Which pressure brings the lattice parameter a of Pd4SiGe3 (Pm) to 5.7330 Å, give or take 0.0070 Å? The calculations below, done with PBEsol in GPAW 26.7.0, settle it. The available runs are at 0, 5, 10 and 20 GPa, and computing at any other setting was not possible.

At 10 GPa, the first calculation comes out at 5.6462 Å. So far the result is too low, and pressure usually shortens the lattice parameters. That points to 0 GPa, and running it gave 5.7324 Å. That matches 5.7330 Å within tolerance, so the search is done.